**A crystal with a given elastic constant C11 among crystals of space group P6_3/m**

Which of 8 crystals of space group P6_3/m has an elastic constant C11 of 169.93 GPa, within 9.00 GPa? The elastic constant C11 is calculated one candidate at a time with r2SCAN in the unnamed code. For each candidate, the mean nearest-neighbour distance from earlier calculations is shown in the table.

| candidate | mean nearest-neighbour distance (Å) |
|---|---|
| Si3N4 | 1.7316 |
| Nb3S4 | 2.4789 |
| Sn3N4 | 2.0305 |
| Nb3Te4 | 2.8066 |
| Ge3Sb4 | 2.6978 |
| Nb3Se4 | 2.6067 |
| Ge3N4 | 1.8338 |
| Sr3GaN3 | 2.1806 |

The choice is guided by earlier results for crystals of space group P6_3/m. In these, the elastic constant C11 is mostly lower where the mean nearest-neighbour distance is larger.

The search begins with Nb3Se4. The calculated elastic constant C11 is 111.94 GPa. To bring the value up, a crystal with a smaller mean nearest-neighbour distance is chosen. This is Nb3S4 (2.4789 Å), which gives 140.26 GPa. Too low. Next is Sr3GaN3, whose mean nearest-neighbour distance is smaller at 2.1806 Å. The result is 120.01 GPa. Sr3GaN3 did not follow the expected trend. Its result moved away from the target, so the mean nearest-neighbour distance does not explain everything. The search continues. To bring the value up, a crystal with a smaller mean nearest-neighbour distance is chosen. This is Sn3N4 (2.0305 Å), which gives 165.54 GPa. This crystal is the one that was looked for.